# Value of biaxial strain in the (0001) plane giving a required strain normal to the plane for Mg2Zn3Cd2O7 (R3m)

Runs with PBE in VASP determine at which biaxial strain in the (0001) plane the strain normal to the plane of Mg2Zn3Cd2O7 (R3m) comes to −1.416 %, within 0.200 %. The available settings are limited to -2.4, -1.2, +1.2 and +2.4 %.

A first run at −1.2 % yields 0.875 %.

So far the result is too high, and because a crystal that is stretched in a plane usually gets thinner across it, the search moves to +1.2 %: −0.873 %.

A linear estimate through the last two results gives about +1.9 %. Nearest available is +2.4 %: −1.725 %.

Between the neighbouring settings +1.2 % and +2.4 % the result passes −1.416 % without either coming within the tolerance. The nearest result is −1.725 %, for +2.4 %. A straight line between the two gives the target at about +2.0 %.